Target density of states near the Fermi level within a set of films that contain hafnium

Goal: find which of 11 films that contain hafnium has a density of states near the Fermi level of 1.0 states/eV per atom, within 0.1 states/eV per atom. Candidates are calculated one at a time with PBE in SIESTA 5.4.2. Earlier calculations have already provided the mean nearest-neighbour distance of every candidate:

```
candidate,crystal structure,film,mean nearest-neighbour distance (Å)
HfCo2Si2(100),I4/mmm,5.5 Å,2.34
HfCoNiSi2(100),I-4m2,5.5 Å,2.34
Hf2Cu(001),I4/mmm,11.2 Å,2.81
HfNi2Si2(100),I4/mmm,5.6 Å,2.36
Zr3Hf(0001),P6_3/mmc,10.2 Å,3.05
HfN(001),rock salt,11.3 Å,2.24
Hf2TiCN2(10-10),P-3m1,11.0 Å,2.12
HfTiN(100),Cmmm,13.9 Å,2.13
HfTiN2(010),Pmmn,8.8 Å,2.13
Hf2CoPtSi2(110),–,"8 Å, Pt at the surface",2.43
ZrHf(10-10),R-3m,5.4 Å,2.98
```

Earlier results for films that contain hafnium show that those with a larger mean nearest-neighbour distance mostly have a higher density of states near the Fermi level. This guides the choice.

The first candidate is Zr3Hf(0001), with a density of states near the Fermi level of 1.5 states/eV per atom. Too high. We move to a smaller mean nearest-neighbour distance and take Hf2Cu(001) (2.81 Å), which gives 1.7 states/eV per atom. The result for Hf2Cu(001) runs against the rule of thumb, showing that mean nearest-neighbour distance is not the only factor. We continue. Since the value is too high, we pick HfCo2Si2(100), whose mean nearest-neighbour distance is smaller at 2.34 Å. The result is 1.0 states/eV per atom. That matches the target of 1.0 states/eV per atom, so this crystal is the one sought. The search ends after three runs.